## Tuning the strain normal to the plane of Cr3Rh (Pm-3n) by adjusting the biaxial strain in the (001) plane

At what biaxial strain in the (001) plane does the strain normal to the plane of Cr3Rh (Pm-3n) reach 0.75 %, to within 0.07 %? Calculations with r2SCAN+SOC in the unnamed plane-wave code answer the question. Only certain settings are open to the calculations here, namely -1, -0.5, +0.5 and +1 %.

A first calculation at -0.5 % comes out at 0.37 %. So far the value is too low. Since a crystal that is stretched in a plane usually gets thinner across it, the next setting to try is -1 %, which gives 0.75 %. That lies within the tolerance, and no further runs are needed.